For GeO2 (rutile), we look for the biaxial strain in the (001) plane at which the elastic constant C11 comes to 250.30 GPa, allowing a deviation of 4.00 GPa. Each run uses PBEsol in Quantum ESPRESSO 7.5. Calculations are available only at the following settings: -1.5, -0.75, 0, +0.75 and +1.5 %.

The first run, at 0 %, gives 289.37 GPa.

This is too high. With one point we cannot tell which way to go, so a second run is made at +1.5 %. It gives 249.31 GPa. We have reached the target of 250.30 GPa within the tolerance, so we stop.